Calculations with PET-OMat-S in UPET are used to find which of 8 crystals that contain phosphorus reaches a Young's modulus of 100.3 GPa, within 2.0 GPa. We go through the candidates one by one. Before we begin, it helps to see what is known. Earlier calculations give the following formation energies for the candidates.

| candidate | structure | formation energy (eV/atom) |
|---|---|---|
| CdPbP2 | I-42d | 0.09 |
| Nb2AsP | Cm | −0.83 |
| Al4GaAsP4 | Cm | −0.56 |
| Al4InAs2P3 | R3m | −0.48 |
| CeYZn2Cu2P4 | Pc | −0.77 |
| In3As2P | I-4m2 | −0.23 |
| Al2Ga3InAs5P | Cm | −0.37 |
| NaAg2PS4 | I-42m | −0.44 |

Earlier results for crystals that contain phosphorus show that those with a higher formation energy mostly have a lower Young's modulus. We use this to guide the choice.

First in line is Al2Ga3InAs5P. The calculated Young's modulus is 92.5 GPa. Too low. To bring the value up, we move to a lower formation energy. The next candidate is NaAg2PS4 with −0.44 eV/atom, and it gives 41.4 GPa. This is a setback. NaAg2PS4 lands further from the target, contrary to the rule of thumb, which shows that the formation energy is not the only factor. We keep searching. We are below the target, so the next crystal should have a lower formation energy. CeYZn2Cu2P4 fits, with −0.77 eV/atom, and gives 101.6 GPa. That is close enough to 100.3 GPa, and the search ends with this crystal.